## Finding the pressure that gives HfSi3O8 (Fmm2) the minimum direct gap I want

The aim is to locate the pressure for which the minimum direct gap of HfSi3O8 (Fmm2) comes to 4.925 eV within 0.005 eV, using PBE in CP2K. The calculations can only be done at 0, 1.5, 3 and 6 GPa, not at values in between.

Starting at 1.5 GPa, the calculation yields 4.893 eV. That is lower than wanted. To find out in which direction to move, a second run was done at 3 GPa, with the result 4.923 eV. That meets the target within the tolerance, so we can stop here.